Tuning the mean nearest-neighbour distance of NbW3S8 (P-6m2) through the biaxial strain in the (0001) plane

The mean nearest-neighbour distance of NbW3S8 (P-6m2) should come to 2.4144 Å, within 0.0009 Å. I searched for the biaxial strain in the (0001) plane that does this, using GFN1-xTB in tblite. We can only run it at -3, -2, -1 and 0 %.

I started at 0 %. That gave 2.4214 Å.

We are too high at this point. It is known that stretching a crystal usually moves its atoms apart. That points to −1 %, which gives 2.4150 Å. This lies within the tolerance of the target. The search took two runs.